Search among crystals of three elements for a crystal with a given mean nearest-neighbour distance

This search looked for a crystal among 15 crystals of three elements whose mean nearest-neighbour distance was 1.912 Å to within 0.030 Å. Each candidate was calculated separately with PET-OMAD-S in UPET 0.3.1.

The table below gives the known mean atomic mass of each candidate.

```
candidate  structure  mean atomic mass (u)
WMo2N3          C2/m                  69.6
MgSn2S3         Immm                  59.7
TaVSi2          Pmmm                  72.0
Cd3SnS4       P4/mmm                  73.0
Pb5SeS4       I4/mmm                 124.3
HfSnSe4         Imma                 102.2
Sc7BN8          Cmmm                  27.3
ZrSiO4            C2                  30.6
Hf2VN3         P-3m1                  75.0
Zr4CN3          R-3m                  52.4
WSi2C3         I-4m2                  46.0
Si3Ge3N8        Imm2                  29.6
ZnWN2       P6_3/mmc                  69.3
ZrTiSe4        I-4m2                  75.8
MoSnO5            Pm                  42.1
```

Earlier results for crystals of three elements showed that those with a higher mean atomic mass mostly had a larger mean nearest-neighbour distance. This guided the choice of candidates.

The first calculation, for ZrSiO4, gave 1.704 Å.

Being too low, the value called for a crystal with a higher mean atomic mass. WSi2C3, at 46.0 u, was chosen and gave 1.912 Å.

This crystal was within the tolerance of the target, and the search ended after two runs.